For TaAlCu (Amm2) we seek the pressure that brings its lattice parameter a to 8.0001 Å, allowing a tolerance of 0.0040 Å. The calculations are run with r2SCAN in the unnamed code. Only the settings 0, 2, 4 and 6 GPa can be computed. Intermediate values are not available.

Starting at 6 GPa, the result is 7.9485 Å. As the current value is too low and pressure usually shortens the lattice parameters, the search moves to 4 GPa. This gives 7.9743 Å. The straight line through the last pair of points crosses the target at about 2.0 GPa, so the next run is at 2 GPa, the nearest setting. It yields 8.0012 Å. This meets the target of 8.0001 Å within the tolerance, and the search ends after three runs.